PBEsol calculations in VASP are run one candidate at a time to find which of 9 crystals of four elements has an effective hole mass of 1.6 mₑ, within 0.1 mₑ. For the candidates, earlier calculations provide the band gap listed here.

| candidate | band gap (eV) |
|---|---|
| GaInB2N4 (P2/m) | 1.5 |
| TaVCu6Se8 (P-4m2) | 0.9 |
| Rb2AlInSe4 (I-42m) | 2.1 |
| Al3Ga5As4P4 (Cm) | 1.2 |
| Cd4Pb2Te3Se3 (P3m1) | 0.4 |
| Lu2GaInO6 (P-3m1) | 1.1 |
| Mg3HgSeS3 (Pm) | 1.3 |
| InBiC3N6 (R3c) | 2.6 |
| AlGa4As2P3 (Cm) | 1.3 |

In earlier results for crystals of four elements, crystals with a larger band gap mostly show a larger effective hole mass, and the candidates are chosen accordingly.

The first candidate is Mg3HgSeS3, with an effective hole mass of 0.4 mₑ.

Since the result is too low, Rb2AlInSe4 is chosen for its larger band gap (2.1 eV). It gives 0.6 mₑ.

InBiC3N6 follows, as its band gap of 2.6 eV is larger and the last result was too low. The result is 2.4 mₑ.

The search ends without a match. Based on the results so far and the rule guiding the search, the wanted crystal should have a band gap between 2.1 eV and 2.6 eV, but none of the untried candidates falls in that range. The closest result was that of InBiC3N6, at 2.4 mₑ.